Matching a set band gap across crystals of space group Cm

This entry searches 12 crystals of space group Cm for a band gap of 0.64 eV. A deviation of 0.07 eV is accepted. Each candidate is calculated in turn with rSCAN in VASP 6.6.1. The crystal structures had been relaxed beforehand with PBEsol.

For each candidate, the mean atomic mass is known in advance:

| candidate | mean atomic mass (u) |
|---|---|
| Ga5InAs6 | 76 |
| Ga5InSb3As3 | 88 |
| In2Sn2Se5 | 96 |
| Al7GaN8 | 23 |
| Ga5InSb6 | 99 |
| Sb4Te3S3 | 97 |
| AlIn5Sb6 | 111 |
| Ga5InN6 | 46 |
| Ga5InP6 | 54 |
| AlIn3As4 | 84 |
| TaMoSi2Ge2 | 80 |
| Tl3Cu5O4 | 83 |

Earlier results for crystals of space group Cm show a trend. Those with a higher mean atomic mass mostly have a smaller band gap. This guides the choice of candidate.

The calculation for Sb4Te3S3 comes first. Its band gap is 0.00 eV. A result that is too low calls for a lower mean atomic mass. The candidate AlIn3As4 has 84 u. It yields 0.65 eV. The crystal matches the target within the tolerance. No further candidates are needed.